Among 14 crystals that contain aluminium, one with an effective hole mass of 0.9 mₑ, within 0.1 mₑ, is to be found. Candidates are calculated one at a time with AM05 in SIESTA 5.4.2. Prior to these calculations, all structures had been relaxed with PBEsol.

Values of minimum direct gap from earlier calculations are given for each candidate in the table below.

| candidate | minimum direct gap (eV) |
|---|---|
| LaAlSe3 (R-3c) | 0.7 |
| VAlC2 (R3m) | 1.5 |
| AlGa2N3 (Cm) | 2.7 |
| AlGa6As4P3 (R3m) | 1.1 |
| GaAl3N4 (C2/m) | 2.9 |
| BaHfAl2O6 (Imm2) | 3.8 |
| BaAlGaCl2O3 (P-62c) | 3.2 |
| Al2BP3 (I-4m2) | 0.9 |
| LaAlO3 (P-3m1) | 2.7 |
| YScAl2N4 (Pmmm) | 0.6 |
| Al2GaSb2As (I-4m2) | 0.5 |
| AlGa3In2P6 (P3m1) | 0.8 |
| AlGaIn2P4 (I-4) | 1.6 |
| CaHfAl2O6 (Imm2) | 4.1 |

The choice was guided by earlier results for crystals that contain aluminium: where the minimum direct gap is larger, the effective hole mass is mostly larger as well.

First candidate: GaAl3N4. Result: 0.7 mₑ.

The value lies below the target. A larger minimum direct gap is therefore sought, and BaHfAl2O6, at 3.8 eV, gives 1.3 mₑ.

A linear estimate from the last two results places the target near a minimum direct gap of 3.2 eV. The closest remaining candidate, BaAlGaCl2O3 at 3.2 eV, gives 0.9 mₑ.

This crystal matches the target, so the search is stopped. Total: three runs.